Which of 10 crystals of three elements has a longitudinal speed of sound of 5.27 km/s, within 0.10 km/s? The longitudinal speed of sound is calculated for one candidate at a time, with PET-OMat-S in UPET 0.3.1. The following table lists the candidates with their mean atomic mass, known beforehand.

```
candidate  structure  mean atomic mass (u)
CoIrGe2         P2_1                  99.1
GaCuS2        P4/mmm                  49.3
Co4SiGe7          C2                  64.4
NbAl10Mo         R-3                  38.2
Mo3SiC4        P-43m                  45.5
Al5NiPt          R3m                  55.5
Co2NiRu       P4/mmm                  69.4
NbAlC2          R-3m                  36.0
La4Bi3Sb       Pm-3m                 163.0
Ga3Sb2P         Imm2                  80.6
```

For crystals of three elements, earlier results link the mean atomic mass and the longitudinal speed of sound. A higher mean atomic mass mostly means a lower longitudinal speed of sound. The choice of candidates follows this rule.

1. The search begins with CoIrGe2. Its longitudinal speed of sound is 3.75 km/s.
2. This is too low, so the next candidate has a lower mean atomic mass: Co4SiGe7, with 64.4 u. It gives 5.31 km/s.

Co4SiGe7 meets the target with 5.31 km/s. This took two runs.